## Finding the biaxial strain in the (001) plane that sets the minimum direct gap of W2Mo2SeS7 (Pm)

The question is at which biaxial strain in the (001) plane the minimum direct gap of W2Mo2SeS7 (Pm) reaches 1.414 eV, within 0.004 eV. Calculations with PBE+D3(BJ) in VASP 6.6.1 answer it. Runs are available only at -1.5, -1, -0.5 and 0 %.

The search starts at −1 %. The result is 1.361 eV. This is too low. One run does not show which way to go, so a second run is made at −0.5 %. It gives 1.388 eV. From a straight line through the last two runs, the target lies at about −0.02 %. At 0 %, the nearest setting, the result is 1.413 eV. The search finished after three runs. The last result is within the tolerance.